### Searching over the strain along [001] under uniaxial stress for a target transverse strain in BaSrMgReO6 (F-43m)

Using UPET 0.3.1 with PET-OMat-S, we search for the strain along [001] under uniaxial stress at which the transverse strain of BaSrMgReO6 (F-43m) equals 0.50 % within 0.05 %. Calculations can only be run at the following settings: -1.5, -0.75, +0.75 and +1.5 %.

The first run, at +0.75 %, gives −0.22 %. The current value is too low, and a crystal that is stretched in one direction usually shrinks across it. This points towards −1.5 %, where the result is 0.49 %. This is within the tolerance, so the search stops here.